# Selection of a crystal with a prescribed maximum zone-centre phonon frequency without LO shift from crystals of space group P4/mmm that contain oxygen

Out of 9 crystals of space group P4/mmm that contain oxygen, the search looks for one with a maximum zone-centre phonon frequency without LO shift of 612.3 cm⁻¹ ± 20.0 cm⁻¹. Each candidate is calculated in turn with MACE-MPA-0 in MACE 0.3.16. Each candidate's bulk modulus has already been calculated. The values are given in the table below.

| candidate | bulk modulus (GPa) |
|---|---|
| TiPbTeO2 | 69 |
| Ba2MoPbO6 | 96 |
| LaTi2CuO6 | 203 |
| Sr3Ru2SnO9 | 158 |
| TiPbSeO2 | 99 |
| Ba2NbFeO6 | 138 |
| Ba3ZrNb2O9 | 154 |
| CaRuSO2 | 83 |
| KLaCr2O6 | 138 |

Earlier results for crystals of space group P4/mmm that contain oxygen show that those with a higher bulk modulus mostly have a higher maximum zone-centre phonon frequency without LO shift. This guides the choice of the next candidate.

The search starts with TiPbTeO2, which gives 314.9 cm⁻¹.

Too low, so the search moves to a higher bulk modulus. Ba3ZrNb2O9, with 154 GPa, gives 603.0 cm⁻¹.

As the result falls within the tolerance, this crystal is the one the search was for.